Looking for the pressure that gives SrTi2PbO6 (P4/mmm) the wanted mean nearest-neighbour distance

Looking for the pressure that puts the mean nearest-neighbour distance of SrTi2PbO6 (P4/mmm) at 2.093 Å to within 0.002 Å, using PBE calculations in Quantum ESPRESSO 7.5. The available settings are limited to 0, 3, 6, 9 and 12 GPa, and the answer must be sought among these.

Starting point 0 GPa, result 2.134 Å. The value so far is too high. Since pressure usually brings the atoms closer together, the next run uses 6 GPa, which gives 2.111 Å. The linear estimate says about 10.7 GPa. We ran the nearest available setting, 12 GPa, and got 2.092 Å. This falls within the tolerance of the target, and the search ends after three runs.